The aim is the pressure at which Mg4ZnSnO6 (P2/m) has a minimum direct gap of 1.31 eV, within 0.01 eV. Runs with PBEsol+D3(BJ) in SIESTA are used to find it. Before these calculations, all structures had been relaxed with PBEsol. The available settings are limited to 0, 2, 4 and 6 GPa.

The search starts at 0 GPa, which gives 1.41 eV. The starting setting lay at the limit of the range, and its value exceeded the target. All remaining candidates lay on one side of it. 2 GPa was tried next and gave 1.36 eV. A linear estimate points to roughly 4.0 GPa, so the next run is at the nearest setting, 4 GPa. It gives 1.31 eV. This is within the tolerance. The search ends after three runs.

The table below lists all runs described above, in the order in which they were made.

| pressure (GPa) | minimum direct gap (eV) |
|---|---|
| 0 | 1.41 |
| 2 | 1.36 |
| 4 | 1.31 |